**Setting the minimum direct gap of LiI (rock salt) by pressure**

The aim is the pressure at which the minimum direct gap of LiI (rock salt) comes to 5.36 eV, within 0.03 eV. The runs use HSE06 in PySCF. Before these calculations, all structures had been relaxed with r2SCAN. The accessible settings are limited to 0, 1, 2 and 3 GPa.

The first run, at 0 GPa, gives 5.18 eV. Since the first run sat at the edge of the available settings and fell short of the target, the search can move in one direction only. 2 GPa comes next and yields 5.54 eV.

The linear estimate from the last two runs is about 1.0 GPa. The closest setting available is 1 GPa, which gives 5.37 eV. The value falls within the tolerance, and no further runs are needed.